# Strain along [0001] under uniaxial stress needed to reach a target band gap for Ga3AlN4 (P3m1)

Using VASP 6.6.1 with LAK, we look for the strain along [0001] under uniaxial stress at which the band gap of Ga3AlN4 (P3m1) comes to 3.01 eV, to within 0.01 eV. Sampling is restricted to -1.6, 0, +0.8 and +1.6 %, with nothing in between.

First run: +0.8 %, giving 2.93 eV. Since the value is too low and a single run cannot tell the direction, -1.6 % is tried next, giving 3.13 eV. A straight line through the last two runs reaches the target at about -0.16 %. The nearest available setting, 0 %, gives 3.01 eV. This falls within the tolerance, so the search for 3.01 eV ends with three runs.

Below, the runs appear in the sequence in which they were carried out.

```
strain (%)	band gap (eV)
0.8	2.93
-1.6	3.13
0	3.01
```